The strain along [001] under uniaxial stress is varied until the calculated volume per atom of YPtBi (half-Heusler) comes within 0.010 Å³ of 24.684 Å³. All runs use MACE-MPA-0+D3(BJ) in MACE 0.3.16. The admissible settings for a run are limited to -0.8, 0, +0.8 and +1.6 %.

The initial run is made at 0 % and gives 24.556 Å³. At this stage the result was too low. It is known that stretching a crystal usually gives it more volume. Accordingly, the search moved to +1.6 %, where the calculated value was 24.691 Å³.

This result lies within the tolerance, and the search ended. An interpolation between the runs gives about +1.517 % for exactly 24.684 Å³.